### Search among crystals of space group Cm for a target band gap

Which of 9 crystals of space group Cm has a band gap of 1.05 eV within 0.06 eV? Candidates are calculated one after the other with OFR2 in VASP 6.6.1.

The following table lists the candidates with their mean atomic masses, which are known beforehand.

```
candidate       mean atomic mass (u)
MgCdTe2                         98.0
Cd4Te2SeS                      102.0
YScC3N6                         23.1
Al2GaCd3As3Se3                  76.9
Cd4SeS3                         78.1
Cd4TeSeS2                       90.0
MgCdTeS                         74.1
Cd4Te3Se                       113.9
MgCdS2                          50.2
```

Earlier results show that band gaps of crystals of space group Cm mostly fall as their mean atomic masses rise. The choice of candidates follows this.

First run: MgCdTeS, with a band gap of 1.48 eV. Above target. Next is Cd4TeSeS2, with a higher mean atomic mass (90.0 u). Result: 0.62 eV. Fitting a straight line to the last two points, the target corresponds to a mean atomic mass near 82.0 u. Cd4SeS3, at 78.1 u, is the nearest candidate left and yields 1.07 eV. The result matches the target, which identifies this crystal as the one sought and ends the search.